Which of 13 crystals that contain indium has a volume per atom of 32.111 Å³, within 0.600 Å³? To answer this, we calculate the volume per atom with PBEsol in VASP, one candidate at a time.

Each candidate's mean atomic mass is known in advance. The values are as follows.

| candidate | structure | mean atomic mass (u) |
|---|---|---|
| In2Pd | Immm | 112.0 |
| GaIn4SbAs4 | I-4m2 | 95.0 |
| In2AuSn2 | Fmm2 | 132.8 |
| ScIn5N6 | Cm | 58.6 |
| Ga2InSb2As | P3m1 | 95.5 |
| In4Te3 | R-3m | 120.3 |
| Al3In2SbAs4 | R3m | 73.2 |
| V2InTlO6 | R-3 | 51.7 |
| InNi | R-3m | 86.8 |
| In3CuSb2Te2 | P-4m2 | 113.3 |
| InB3AsN3 | P3m1 | 33.0 |
| Ga2In2AsN3 | Cm | 60.8 |
| InPtSn | Pmmn | 142.9 |

The choice is guided by earlier results for crystals that contain indium. In these, a higher mean atomic mass mostly comes with a larger volume per atom.

1. The search starts with GaIn4SbAs4, which gives 28.288 Å³.
2. Below the target: a higher mean atomic mass is needed, and In3CuSb2Te2, at 113.3 u, gives 32.142 Å³.

This crystal therefore meets the target, and the search stops after two runs.